We wish to determine the thickness of a film with (001) faces for which ScN (rock salt) has an electron affinity of 3.198 eV, allowing a tolerance of 0.010 eV. Each trial is a calculation with r2SCAN, carried out in the unnamed code. Calculations are available only at the following settings: 6.7, 8.9, 11.2 and 13.4 Å.

At 6.7 Å, the initial run gives 3.084 eV. The first run was placed at one end of the range of settings, and its result came out too low. Only settings on one side are left to try, so the search moves to 11.2 Å, which gives 3.286 eV. The target lies between the results at 6.7 Å and 11.2 Å. We therefore try 8.9 Å, which lies between them, and obtain 3.196 eV. The result therefore meets the target within the tolerance. In total, three runs were needed.